Task: find the volume per atom at which FeSi (CsCl type) has a pressure of -2.4 GPa ± 0.9 GPa, using LDA in VASP. Calculations are limited to the settings 9.544, 9.941, 10.14 and 10.339 Å³.

Starting point: 10.339 Å³, giving -8.9 GPa.
The current result is too low. Because a smaller volume means a higher pressure, the step goes to 10.14 Å³. It gives -4.1 GPa.
The change helped but was not enough. At 9.544 Å³, further along, the result is 10.1 GPa.
The results at 9.544 Å³ and 10.14 Å³ lie on either side of the target. The intermediate setting 9.941 Å³ gives -1.8 GPa.
That meets the target -2.4 GPa within the tolerance. Search complete after four runs.